The goal is to find the thickness of a hydrogen-capped film with (11-20) faces at which the minimum direct gap for GeSiC2 (R3m) comes to 2.468 eV, within 0.040 eV. I ran PBEsol calculations in VASP 6.6.1 at several settings. We can only run at 4.7, 6.3, 7.9 and 9.5 Å, which means the closest match among those is the best we can report.

At 9.5 Å, the first calculation comes out at 2.042 eV.

Since the first run used an extreme setting and its value was too low, the search can only move one way from there. The next run, with 7.9 Å, gave 2.200 eV.

That moved the right way but not far enough, so the next run is further on, at 6.3 Å. It gives 2.458 eV.

This one is inside the tolerance, which ends the search.